### Picking out one of the crystals that contain zirconium by its shear modulus

The task is to pick, from 16 crystals that contain zirconium, one with a shear modulus of 130.7 GPa, allowing 4.0 GPa either way. The shear modulus of each candidate is calculated with PET-OMat-S in UPET, one at a time. The table below lists the formation energy for each candidate, taken from earlier calculations.

```
candidate   structure  formation energy (eV/atom)
Zr2VRu3Si3       Amm2                     −0.7742
ZrHf2C2N         C2/m                     −1.3194
ZrGeN2         P4/mmm                     −0.5680
ZrPtRuSi2       I-4m2                     −0.8557
ZrNb2MoN4        P2/m                     −0.9140
ZrTiSi3Ge          C2                     −0.4901
ZrHfCrN3         I4mm                     −1.3416
ZrHfTiAlN        Amm2                     −0.9923
ZrHf2MoN4        P2/m                     −1.4372
Zr2FePd3         R-3m                     −0.4417
Zr2FeNi3         R-3m                     −0.3634
Zr5SnN6          C2/m                     −1.3098
ZrHfTi2Si8       Amm2                     −0.5716
Zr2PtWSi4          Pm                     −0.5420
ZrPdSi2        Pmn2_1                     −0.6334
Zr2AlInN4        Cmmm                     −0.9255
```

To choose among the candidates, we relied on a trend seen in earlier results for crystals that contain zirconium: a higher formation energy mostly goes with a lower shear modulus.

Our first choice is ZrGeN2, with a calculated shear modulus of 79.6 GPa.

The result is below the target. Following the rule of thumb, we turn to a lower formation energy and try ZrHfTiAlN (−0.9923 eV/atom), which gives 85.5 GPa.

Since we are below the target, we look for a lower formation energy. For ZrHfCrN3 it is −1.3416 eV/atom, and the result is 128.2 GPa.

This crystal is therefore the one we set out to find, with 130.7 GPa as the target, and no further candidates needed checking.